Calculations with PBE in GPAW were used to determine the biaxial strain in the (001) plane at which the density of NbMo (Cmmm) reaches 9.536 g/cm³, within 0.010 g/cm³. No settings other than -3, -2, -1 and 0 % were considered in the calculations.

The search is started at -3 %, where 9.629 g/cm³ is obtained. The next run used -2 %, which gave 9.543 g/cm³. This setting was chosen on the side indicated by physics, since stretching a crystal usually lowers its density and the preceding value was too high. This value lies within the tolerance, so the search was concluded after two runs.